Of 8 crystals of three elements, I want the one whose band gap is 3.822 eV, within 0.200 eV. Calculations with PBE+D4+U in VASP are done for one candidate at a time. These calculations start from structures relaxed earlier with PBE. For all candidates the mean atomic mass is known in advance:

| candidate | structure | mean atomic mass (u) |
|---|---|---|
| CuSiO3 | Ibam | 27.9 |
| BaEuO2 | P4/mmm | 80.3 |
| MgSiO3 | Ibam | 20.1 |
| Pr3CdC | Pm-3m | 109.4 |
| Pr3ZnC | Pm-3m | 100.0 |
| Pr3InC | Pm-3m | 109.9 |
| Pr3GaC | Pm-3m | 100.9 |
| ZnSiO3 | Ibam | 28.3 |

For crystals of three elements, earlier results suggest that a higher mean atomic mass mostly goes with a smaller band gap, and the choice of candidates follows this.

The first candidate is BaEuO2, and its band gap comes out as 0.685 eV. Since the value is too low, a lower mean atomic mass is needed. MgSiO3 has 20.1 u and gives 4.342 eV. A straight line through the last two results puts the target at a mean atomic mass of about 28.7 u. Of those left, ZnSiO3 comes nearest (28.3 u). It gives 3.800 eV. So this is the crystal that fits the target of 3.822 eV. The search ends after three runs.